**A search over biaxial strain in the (0001) plane for a chosen in-plane stress of Si2GeC (R3m)**

For Si2GeC (R3m), the question was at which biaxial strain in the (0001) plane its in-plane stress would equal −0.742 GPa, to within 0.090 GPa. Runs with PBE in VASP were made to answer it. Runs were possible at -1, -0.5, +0.5 and +1 % and at no intermediate or further settings.

The search began at +1 %, which gave 1.548 GPa. The result up to this point had been too high. As more stretching needs more tensile stress, −0.5 % lay on the side that should correct this, and it gave −0.563 GPa.

The change had been in the right direction but too small, so −1 % was tried next and gave −0.781 GPa. Since this fell within the tolerance, the search stopped after three runs.